The question addressed here is which thickness of a hydrogen-capped film with (311) faces brings the electron affinity of Si (diamond) to 3.64 eV, to within 0.03 eV, and it is answered by a series of HSE06 calculations with VASP 6.6.1. Runs are available at 6.6, 9.8, 13.1 and 16.4 Å and at no other setting.

A first calculation at 9.8 Å gives a value of 3.44 eV.
The result lies below the target. One run alone does not reveal the direction in which to move, so we try 16.4 Å next and obtain 3.66 eV.
That is close enough to the target, so the search stops at this point, having taken two runs.